This search goes through 13 crystals of three elements looking for an elastic constant C13 of 93.9 GPa (tolerance 4.0 GPa). Each candidate is calculated on its own, using PET-OMat-S in UPET 0.3.1. For a start, here is the volume per atom of each candidate from earlier calculations.

| candidate | volume per atom (Å³) |
|---|---|
| Nb5Mn5Si6 (P31m) | 14.49 |
| Ga2InN3 (P3m1) | 13.17 |
| ZrCo2Si6 (P-3m1) | 14.79 |
| BaZrAl6 (P4/mmm) | 20.88 |
| Na6SeC (R-3m) | 27.64 |
| Sm2CuS4 (I4/mmm) | 20.90 |
| In4CuAg (I422) | 21.91 |
| GeSnN2 (R3m) | 17.96 |
| Ti3Ni2Mo (P4/mmm) | 14.37 |
| Al3CuIr (P3m1) | 15.55 |
| YAl3O6 (R3) | 9.89 |
| GeSn4C3 (P-4m2) | 19.29 |
| CuRuMo2 (P4mm) | 14.41 |

Earlier work on crystals of three elements suggests a rule of thumb: where the volume per atom is larger, the elastic constant C13 is mostly lower. We follow it here.

The first run is Ga2InN3, giving 69.4 GPa.

That falls short. Trying a smaller volume per atom with YAl3O6 (9.89 Å³) gives 92.1 GPa.

That settles it: this is the crystal we were looking for.